**Screening crystals of space group P6_3/mcm for a chosen value of the density**

This section seeks, among 10 crystals of space group P6_3/mcm, one whose density is 7.674 g/cm³ within 0.200 g/cm³. Each candidate is calculated in turn with PBEsol in VASP. Already known for all candidates, the mean atomic mass is collected in the table below.

| candidate | mean atomic mass (u) |
|---|---|
| Sr6GaAs5 | 80.84 |
| Ti5Ge3 | 57.15 |
| Zr5Sb4 | 104.80 |
| Pb5As3H | 140.20 |
| Zr5Bi4 | 143.56 |
| Hf3Nb2Al3 | 100.28 |
| Y5Ga3 | 81.71 |
| Ta5As6 | 123.12 |
| Hf3W2Si3 | 123.43 |
| Zr5As4 | 83.98 |

The choice of the next candidate draws on earlier results for crystals of space group P6_3/mcm: there, a higher mean atomic mass mostly accompanies a higher density. With Pb5As3H as the first candidate, the result is 9.805 g/cm³. The result is too high, so the next candidate should have a lower mean atomic mass: Hf3W2Si3, at 123.43 u, which gives 12.599 g/cm³. Moving away from the target, the result for Hf3W2Si3 runs against the rule of thumb, and mean atomic mass evidently is not all that counts. The search goes on. With the value too high, Sr6GaAs5 follows, having a lower mean atomic mass of 80.84 u. It gives 4.049 g/cm³. From a straight line through the last two points, a mean atomic mass of about 98.90 u should meet the target. The nearest candidate left is Hf3Nb2Al3, at 100.28 u, giving 9.062 g/cm³. Since the value is too high, a crystal with a lower mean atomic mass is chosen next. This is Zr5As4, with 83.98 u, and it gives 7.610 g/cm³. Since the result is close enough to the target of 7.674 g/cm³, this is the crystal sought, found after five runs.